At which biaxial strain in the (001) plane does the mean nearest-neighbour distance of ZnCd2HgS4 (Pm) come to 2.450 Å, to within 0.002 Å? Calculations with PBEsol in VASP 6.6.1 are used to answer this. Calculations are available only at the following settings: -3, -1.5, 0, +1.5 and +3 %.

At 0 %, the initial calculation yields 2.429 Å. So far the result is too low. It is known that stretching a crystal usually moves its atoms apart. The search therefore moves to +1.5 %, which yields 2.440 Å. A linear estimate based on the last two results places the target near +2.9 %. The closest setting that can be used is +3 %, and it yields 2.450 Å. The result is within the tolerance, so no further run is needed. In total, three runs were made.

The table that follows gathers all of the runs described above, in their original order.

<table>
<tr><th>strain (%)</th><th>mean nearest-neighbour distance (Å)</th></tr>
<tr><td>0</td><td>2.429</td></tr>
<tr><td>1.5</td><td>2.440</td></tr>
<tr><td>3</td><td>2.450</td></tr>
</table>